The aim is to establish, by PBEsol calculations in VASP 6.6.1, the strain along [010] under uniaxial stress at which the volume per atom of CoCuSiGe (Pmc2_1) equals 12.99 Å³ to within 0.01 Å³. Calculations can only be run at the following settings: -2.4, -1.2, 0, +1.2 and +2.4 %.

The initial run was made at -2.4 % and gave 12.74 Å³.

It is known that stretching a crystal usually gives it more volume. As the present value is too low, the next run uses 0 %, which returns 12.86 Å³.

Drawing a straight line through the two most recent results puts the target near +2.6 %. At +2.4 %, the closest available setting, the result is 12.99 Å³.

This meets the target of 12.99 Å³ within tolerance. The search is complete after three runs.